At which biaxial strain in the (001) plane does the band gap of Na2S (antifluorite) reach 3.36 eV, within 0.01 eV? This section answers the question with HSE06@PBE calculations in GPAW. The crystal structures used in these calculations had previously been relaxed with PBEsol. Calculations are available only at -2, -1, 0, +1 and +2 %.

Beginning at 0 %, the calculation returns 3.50 eV. A value above the target after one run leaves the direction open, so the next run is placed at -1 %. The result is 3.54 eV. The direction was wrong, so the setting is changed to +1 % on the other side. There the value is 3.42 eV. A straight line through the last two runs reaches the target at about +2.0 %. The nearest available setting is +2 %, which gives 3.35 eV. This satisfies the tolerance around the target 3.36 eV, and the search concludes after four runs.